A target bulk modulus among crystals that contain indium

The aim is to find, among 13 crystals that contain indium, one with a bulk modulus of 60.9 GPa to within 5.0 GPa. Each candidate was calculated in turn with PBE in the unnamed plane-wave code.

Earlier calculations give the mean nearest-neighbour distance of each candidate:

| candidate | mean nearest-neighbour distance (Å) |
|---|---|
| Sc3InO6 (R-3) | 2.082 |
| Al3InO6 (Cm) | 1.833 |
| ScAl3In2N6 (P3m1) | 1.987 |
| In6SbAs3P2 (Cm) | 2.641 |
| LaIn3 (Cu3Au type) | 3.388 |
| In6Sb2AsP3 (P31m) | 2.645 |
| Sr2YInTe5 (Cmc2_1) | 3.012 |
| In3O4 (Fd-3m) | 2.227 |
| Ga2In3As2P3 (Cm) | 2.480 |
| GaIn2P3 (Cm) | 2.467 |
| ScInO3 (R3c) | 2.091 |
| Y2ScInN4 (I4/mmm) | 2.331 |
| ScGaIn2O6 (R3) | 2.045 |

Going by earlier results for crystals that contain indium, candidates with a larger mean nearest-neighbour distance should mostly have a lower bulk modulus, so the choice is made on that basis.

For ScGaIn2O6, the first candidate, the bulk modulus is 162.5 GPa. Too high. A larger mean nearest-neighbour distance should help, so Sr2YInTe5 (3.012 Å) comes next, giving 29.6 GPa. A straight line through the last two results puts the target at a mean nearest-neighbour distance of about 2.784 Å. Of those left, In6Sb2AsP3 comes nearest (2.645 Å), and it gives 47.5 GPa. Linearly, the target should lie at a mean nearest-neighbour distance of about 2.370 Å. The nearest remaining crystal is Y2ScInN4 (2.331 Å), which gives 161.2 GPa. From the last two runs, a linear estimate points to a mean nearest-neighbour distance of about 2.608 Å. In6SbAs3P2, with 2.641 Å, is closest among the rest and yields 48.9 GPa. The last two results, taken on a straight line, point to a mean nearest-neighbour distance near 2.608 Å. Next is Ga2In3As2P3, closest at 2.480 Å. It gives 59.5 GPa. That identifies the crystal sought, and no further candidates are needed.